## A crystal with a chosen Debye temperature among crystals of three elements

The task in this entry is to find, among 13 crystals of three elements, one whose Debye temperature is 162 K within 20 K. Each candidate is calculated separately with PET-OMAD-S in UPET 0.3.1. The following table collects the volumes per atom of the candidates, taken from earlier calculations.

```
candidate	volume per atom (Å³)
W5Mo2C7 (Cm)	10.3
AgPtMo2 (Pmm2)	15.2
AlIn6Sb7 (R3m)	33.8
Nb4C3N (Pm-3m)	10.9
Ca3PbS4 (Pm-3m)	23.4
Ta3NbC4 (Pmmm)	11.0
RbLuTe2 (R-3m)	35.2
KAgO (I4/mmm)	21.6
GaMo6Sb (Pm-3)	15.5
WMoO6 (P4/nmm)	13.9
Zr3CN2 (P-3m1)	12.1
Nb2SiC (P-6m2)	13.6
Ti4NbN5 (C2/m)	9.5
```

Earlier results for crystals of three elements show that those with a larger volume per atom mostly have a lower Debye temperature, and I use this to guide the choice.

WMoO6 comes first and gives 522 K.

That is too high, so I turn to a crystal with a larger volume per atom: AlIn6Sb7, whose volume per atom is 33.8 Å³. It gives 202 K.

To bring the value down I take RbLuTe2, whose volume per atom of 35.2 Å³ is larger. It yields 159 K.

The search is complete after three runs, since this is the crystal sought.